The question is at which biaxial strain in the (100) plane the strain normal to the plane of LaTaSiGeO8 (I-4m2) reaches 0.9 %, within 0.1 %. I answered it with PBEsol calculations in GPAW. The calculations can only be done at -1.5, -0.75, +0.75 and +1.5 %. Any answer has to come from that set.

The first setting tried is -0.75 %, which gives 0.4 %. The value so far is too low. Since a crystal that is stretched in a plane usually gets thinner across it, the next setting to try is -1.5 %, which gave 0.9 %. That's within the tolerance, so the search is done.